At what shear strain between [001] and [110] is the minimum direct gap of ZnTe (zinc blende) equal to 1.15 eV, within 0.01 eV? We answer with PBEsol runs in Quantum ESPRESSO. We may compute the crystal at 0, +1.5, +3 and +4.5 % and at no other setting.

Run 1, at 0 %, gives 1.26 eV. Result of the first run: too high, at the end of the range. Hence the search continues on the one remaining side, with +3 %, which gives 1.15 eV. The result meets the target 1.15 eV within the tolerance, so no further run is needed.